Selecting one of the point defects in crystals that contain germanium by its maximum gap near the Fermi level

Target: a maximum gap near the Fermi level of 1.43 eV, within 0.10 eV. Candidates: 13 point defects in crystals that contain germanium. Each is calculated with PBEsol in GPAW, one at a time. The distance to the site's neighbours of each candidate is known from earlier calculations:

\begin{tabular}{lrrr}
\hline
candidate & crystal structure & defect & mean distance to neighbours (Å) \\
\hline
Si3Ge3As2P4 & – & Sn-doped, sheet, cell of 36 atoms & 2.7104 \\
Si2GeN4 & Imma & O-doped, cell of 28 atoms & 2.0168 \\
Si3Ge2 & C2/m & Ga-doped, cell of 30 atoms & 2.4154 \\
Si3GeO8 & C2/m & F-doped, cell of 36 atoms & 1.9628 \\
Zr2HfGeO8 & I-4 & N-doped, cell of 24 atoms & 2.1440 \\
Si9Ge & I-4 & As-doped, cell of 40 atoms & 2.4325 \\
Be2SiGeAs4 & I-4 & Te-doped, cell of 32 atoms & 2.5287 \\
ZrHfTiGeO8 & Pm & 6.25\% N & 2.0534 \\
GeC & P6\_3mc & Al-doped, −2\% biaxial strain in the (0001) plane, cell of 32 atoms & 1.9721 \\
Si11Ge & Pmm2 & Mg-doped, cell of 24 atoms & 2.7564 \\
Si4Ge5Sn & Cm & B-doped, cell of 30 atoms & 2.1274 \\
SrGaGeH & P3m1 & Na-doped, cell of 36 atoms & 2.4228 \\
GePbB2O6 & R-3 & Si-doped, cell of 40 atoms & 1.7077 \\
\hline
\end{tabular}

Earlier results for point defects in crystals that contain germanium show that those with a larger distance to the site's neighbours mostly have a smaller maximum gap near the Fermi level. This guides the choice.

The first candidate is ZrHfTiGeO8 with 6.25% N. Its maximum gap near the Fermi level comes out at 1.04 eV. To bring the value up, a crystal with a smaller distance to the site's neighbours is chosen. This is F-doped Si3GeO8 (1.9628 Å), which gives 2.78 eV. A straight line through the last two results puts the target at a distance to the site's neighbours of about 2.0331 Å. Of those left, O-doped Si2GeN4 is nearest, with 2.0168 Å. It gives 1.74 eV. The search stopped after three runs. According to the results and the search rule, the wanted distance to the site's neighbours lies between 2.0168 Å and 2.0534 Å. No untried candidate has a distance to the site's neighbours in this range. The closest result was 1.74 eV, for O-doped Si2GeN4.